Calculations with PBE in Quantum ESPRESSO 7.5 were used to determine the strain along [100] under uniaxial stress at which Cd4PTe2Br (Pmm2) attains a minimum direct gap of 0.34 eV, within 0.01 eV. Only the settings 0, +0.8, +1.6 and +2.4 % are accessible in the present set of runs.

Our initial setting of +2.4 % gives 0.39 eV.

+0.8 % was tried next, because the first run, made at the end of the range of settings, gave a value that was too high and left candidates on one side only. It gave 0.34 eV.

The result agrees with the target of 0.34 eV within the tolerance, so the search stopped here.